# Which strain along [0001] under uniaxial stress gives the target density for BaTiO3 (R3m)

The question was at which strain along [0001] under uniaxial stress the density of BaTiO3 (R3m) reached 6.13 g/cm³, within 0.01 g/cm³. I answered it with calculations using PBEsol in GPAW. The calculations could only be run at -3, -1.5, 0, +1.5 and +3 %.

My first run was at +1.5 %. It gave 5.98 g/cm³. Since stretching a crystal usually lowers its density and the current value was too low, the next run went to 0 %. That run gave 6.05 g/cm³. A linear estimate from the previous two points gave about -1.7 %. I ran the nearest available setting, -1.5 %, which gave 6.12 g/cm³. The result was within the tolerance, which ended the search after three runs.